## Finding the pressure that gives TaNbN2 (Pmm2) a chosen volume per atom

The aim is to find the pressure at which the volume per atom of TaNbN2 (Pmm2) reaches 10.914 Å³, within 0.020 Å³. Calculations with revPBE in SIESTA answer this. Runs could be carried out at 0, 5, 10 and 15 GPa and at no other setting.

A first calculation is made at 15 GPa. It yields 10.604 Å³.

The value obtained so far was too low. It is known that pressure lowers the volume per atom. The next run therefore used 10 GPa, on the side this points to. It gave 10.748 Å³.

A straight line through the last two runs reaches the target at about 4.2 GPa. The nearest available setting is 5 GPa, which gives 10.904 Å³.

This value is within the tolerance. The search ends after three runs.